### Finding a wanted band gap among crystals that contain bismuth

The search covers 15 crystals that contain bismuth. The goal is a band gap of 4.83 eV within 0.20 eV, calculated for each candidate in turn with PBE0@PBE in GPAW 26.7.0. All calculations use geometries relaxed beforehand with PBE. For each candidate you already know the mean atomic mass, as listed here.

```
candidate,mean atomic mass (u)
Li2Pd4BiAsO8 (P4mm),53
AlBiO3 (R3m),57
Al4BiAs3O12 (R3m),37
Bi2O3 (P-3m1),93
Ge2BiSbTe5 (Cm),124
Ba2ZnBiSb (Ima2),134
BiSeCl (Pnma),108
Sn2Bi2O7 (Fd-3m),70
NaBiF4 (R-3m),51
LiBiO3 (C2/c),53
NaBiS2 (R-3m),74
BiSbO4 (Cmmm),66
KZr2BiO6 (Pmm2),53
LiPd2BiO4 (P4/nmm),62
Sn4BiSb3O14 (R-3m),58
```

For crystals that contain bismuth, previous calculations show that mean atomic mass and band gap mostly move in opposite directions. A higher mean atomic mass thus points to a smaller band gap, and we choose accordingly. You start with Sn4BiSb3O14, which gives 3.76 eV. To raise the value, you take Al4BiAs3O12, with a lower mean atomic mass (37 u), and obtain 5.77 eV. A straight line through the last two results puts the target at a mean atomic mass of about 47 u. Of the candidates left, NaBiF4 comes nearest with 51 u, and it gives 6.74 eV. Contrary to the rule, NaBiF4 moves away from the target. So the mean atomic mass is only part of the picture, and the search goes on. To bring the value down, you take AlBiO3, with a higher mean atomic mass (57 u), and obtain 4.70 eV. The value is close enough to 4.83 eV, so this crystal is the answer.